### Searching among crystals of space group Pm-3m for a given band gap

Using HSE06+D3(BJ) in VASP 6.6.1, we calculate the band gap of one candidate after another from 14 crystals of space group Pm-3m until one comes within 0.30 eV of 8.78 eV. Before these calculations, the structures were relaxed with PBEsol. The table below gives the mean atomic mass of each candidate, which is known in advance.

| candidate | mean atomic mass (u) |
|---|---|
| Sr4TeS3 | 71.78 |
| Li8SeS3 | 19.22 |
| K3AuO | 66.05 |
| Li8Se3O | 25.70 |
| Na3AuO | 56.39 |
| Ca4SO3 | 30.05 |
| Sr3SbN | 79.73 |
| Ca4S3O | 34.06 |
| Na3LiF4 | 18.99 |
| Ca3SbAs | 63.38 |
| NaLi3F4 | 14.98 |
| Ca3SbN | 51.20 |
| Li8SeO3 | 15.21 |
| Li8Se3S | 27.04 |

Within crystals of space group Pm-3m, earlier calculations suggest that a higher mean atomic mass usually comes with a smaller band gap. That tendency guides which candidate is tried next.

1. For the first candidate, NaLi3F4, the band gap comes out at 10.19 eV.
2. That is too high, so the next candidate is a crystal with a higher mean atomic mass: Li8Se3S, whose mean atomic mass is 27.04 u. It gives 3.85 eV.
3. From the last two results, a straight line suggests a mean atomic mass of about 17.66 u. The remaining candidate closest to this is Na3LiF4 (18.99 u), giving 8.87 eV.

This crystal is therefore the one we were looking for, and no further candidates need checking.